We sought to identify which of 11 crystals of space group P-62m has a transverse speed of sound of 2.81 km/s, to within 0.06 km/s, by calculating the transverse speed of sound of one candidate at a time with PET-OMAD-S in UPET 0.3.1.

The table below gives the mean nearest-neighbour distance of every candidate as known from previous calculations.

| candidate | mean nearest-neighbour distance (Å) |
|---|---|
| SrP | 2.6659 |
| Hf3Ga2Cu4 | 2.5143 |
| SrAs | 2.8447 |
| Ti6Ga2B | 2.5078 |
| Mg6Te3Se2S | 2.7621 |
| YAgSn | 2.9089 |
| Pd5Mo | 2.7110 |
| Ta6Si2B | 2.5367 |
| NbMoSi | 2.5514 |
| Pt5Mo | 2.7281 |
| BaNaP | 3.0950 |

The selection relied on a trend seen in earlier results for crystals of space group P-62m, in which a larger mean nearest-neighbour distance usually accompanies a lower transverse speed of sound. The search started with Pt5Mo, yielding 1.99 km/s. To raise the value, a candidate with a smaller mean nearest-neighbour distance was selected. Ti6Ga2B, with 2.5078 Å, gave 3.60 km/s. Fitting a straight line to the last two results suggests a mean nearest-neighbour distance of roughly 2.6159 Å. SrP, at 2.6659 Å, is the closest of the candidates left and gave 2.77 km/s. As the value lies within the tolerance, this is the crystal sought, found after three runs.